The question is which of 10 crystals that contain hafnium has a maximum zone-centre phonon frequency without LO shift of 317 cm⁻¹, within 30 cm⁻¹. We calculate the maximum zone-centre phonon frequency without LO shift one candidate at a time, with MACE-MPA-0+D3(BJ) in MACE.

The table below lists the known mean atomic mass of each candidate.

```
candidate	structure	mean atomic mass (u)
Hf4SeS7	P3m1	85
HfSiGe2O8	P3m1	40
ZrHfSn2O8	Cmm2	53
BaSrHfTiO6	Pmmm	55
Sr2CaHf2O7	I4mm	57
HfSi4GeO12	C2	31
Zr3HfO8	R-3m	48
HfTiAs2Br2	Pm	89
NaLaHf2O6	P4/mmm	61
HfTi2Pb3O9	Cm	69
```

We are guided by earlier results for crystals that contain hafnium, in which those with a higher mean atomic mass mostly show a lower maximum zone-centre phonon frequency without LO shift. Our first choice is Sr2CaHf2O7. The result is 767 cm⁻¹. Too high. The next candidate, Hf4SeS7, has a higher mean atomic mass of 85 u and gives 329 cm⁻¹. This is the crystal we were looking for, and the search ends here.